The aim is to find the strain along [0001] under uniaxial stress at which MgB2 (P6/mmm) has an electron mean free path at 300 K of 20.70 nm (within 0.10 nm), using PBEsol calculations carried out with the unnamed code. Only the settings -1.6, -0.8, 0, +0.8 and +1.6 % were accessible in the calculations.

A value of 20.95 nm is obtained in the first run, at -1.6 %. At the outermost setting the value already exceeded the target, which leaves settings on one side only. Of these, -0.8 % is run next, with a result of 20.34 nm. No available setting meets the target. Between the neighbouring settings -1.6 % and -0.8 % the results bracket 20.70 nm, but both lie outside the tolerance. Linear interpolation gives about -1.27 % for the target, and the closest result is that of -1.6 %, at 20.95 nm.